A crystal with the target refractive index among crystals of space group I-4

To find which of 15 crystals of space group I-4 has a refractive index of 2.68 within 0.04, I calculated the candidates one by one with PBE in the unnamed plane-wave code.

For reference, the candidates and their band gap, known from earlier calculations, are:

```
candidate  band gap (eV)
K2CdSiSe4           1.97
SnSiO4              3.20
ZnAlGaSe4           1.84
Ga2CdS4             2.09
ZnAl2Se4            2.15
Ga2CdSe4            1.34
ZnAlInSe4           1.48
Mg2SiSnN4           2.02
YPS4                1.81
BPO4                7.26
ScPS4               1.50
LiZnPS4             2.68
SiGe5N8             1.95
Ga2HgS4             1.55
ZnGa2Se4            1.39
```

I picked the next candidate using a trend seen in earlier results for crystals of space group I-4, where those with a larger band gap mostly have a lower refractive index.

Starting with Mg2SiSnN4, I obtain 2.30.

Because this is too low, I picked Ga2CdSe4 next, with a smaller band gap (1.34 eV). The calculation yields 2.73.

Drawing a straight line through the two most recent results gives a band gap of roughly 1.42 eV. I therefore calculated ZnGa2Se4 (1.39 eV), the nearest candidate left, and obtained 2.78.

Against the rule of thumb, ZnGa2Se4 moved the result away from the target. The band gap evidently does not determine the outcome alone, and the search continued. Since the result exceeds the target, the next candidate has a larger band gap. I took YPS4 (1.81 eV) and obtained 2.44.

Linearly, the last two results suggest a band gap of roughly 1.51 eV. The nearest remaining candidate, ScPS4 (1.50 eV), gives 2.34.

The result for ScPS4 moved away from the target, contrary to the rule of thumb, so the band gap is clearly not the only factor. I continued the search from here. Since the result falls short of the target, the next candidate has a smaller band gap. I took ZnAlInSe4 (1.48 eV) and obtained 2.67.

The search therefore ends here, with this crystal as the one sought.